Our task is to find the number of layers at which MoSe2 (P6_3/mmc) has a band gap of 0.84 eV, within 0.04 eV. Calculations with PBE+D2, run in Quantum ESPRESSO 7.5, will answer it. We did not relax the structures with the same method: that step had already been done with PBE+D3(BJ). Only the settings 1, 2, 3 and 5 layers are open to calculation, and no values in between can be tried.

The first run, at 3 layers, gives 0.92 eV. Too high, then. One point says nothing about direction, so we add a run at 2 layers and obtain 1.10 eV. That step moved us away from the target. We therefore try 5 layers, on the other side, and obtain 0.82 eV. This meets the tolerance, and no further runs are needed.